The biaxial strain in the (0001) plane at which the volume per atom of Pd6SiGe2 (P-6) reaches 14.36 Å³, within 0.01 Å³, is determined from PBEsol calculations performed with Quantum ESPRESSO. The search was confined to the discrete settings -3.6, -2.4, -1.2 and 0 %.

The first run, at 0 %, gives 14.52 Å³. Because stretching a crystal usually gives it more volume and the current value was too high, -1.2 % was chosen for the next run, giving 14.49 Å³. The change was in the correct direction yet insufficient. A run further along, at -2.4 %, yields 14.42 Å³. Linear estimation based on the last two runs gives a setting of about -3.4 %. The run at -3.6 %, the closest available, results in 14.36 Å³. This result is within the tolerance, so the search was concluded.